**Choice of biaxial strain in the (0001) plane for a set density of Bi2Te3 (R-3m)**

This entry seeks the biaxial strain in the (0001) plane at which Bi2Te3 (R-3m) has a density of 7.997 g/cm³. A deviation of 0.010 g/cm³ is accepted. The runs use PBE+D3(BJ) in the unnamed plane-wave code. The permitted settings are -1.2, 0, +1.2 and +2.4 %. Runs at other settings are not possible.

Run one is at 0 %. It gives 7.905 g/cm³. It is known that stretching a crystal usually lowers its density. The value reached so far is too low. The next run therefore uses −1.2 %. Its result is 7.994 g/cm³. The tolerance is met. The search is complete after two runs.